One at a time, 13 crystals that contain tungsten are calculated with PET-OMAD-S in UPET until one shows a formation energy of -0.60 eV/atom, within 0.02 eV/atom. The mean nearest-neighbour distance of each candidate is known from earlier calculations and is listed below.

```
candidate   structure  mean nearest-neighbour distance (Å)
NbAl10W           R-3                               2.7210
W3Mo5N8         P-6m2                               2.1473
W5Mo2C7            Cm                               2.1843
Ti3WSi4          Pmm2                               2.6094
NbWSi4           Cmme                               2.6253
Al7Rh3WMo        P312                               2.6427
W2Mo3            Fmmm                               2.7138
W2MoSi4Ge2         Cm                               2.5979
AlW2             Fmmm                               2.6862
WMo3N4          P-6m2                               2.1406
Al12W            Im-3                               2.7145
WMo            P4/nmm                               2.7187
TaW4CN4         P-6m2                               2.1794
```

Among crystals that contain tungsten, a larger mean nearest-neighbour distance has mostly gone with a higher formation energy in earlier results, and this guides the search. The search starts with Al12W, which gives -0.06 eV/atom. Since the result is too high, the next candidate has a smaller mean nearest-neighbour distance. This is W3Mo5N8, at 2.1473 Å, and it gives -0.52 eV/atom. That is too high, so a crystal with a smaller mean nearest-neighbour distance comes next: WMo3N4, whose mean nearest-neighbour distance is 2.1406 Å. It gives -0.59 eV/atom. The crystal thus meets the target within the tolerance, and the search ended.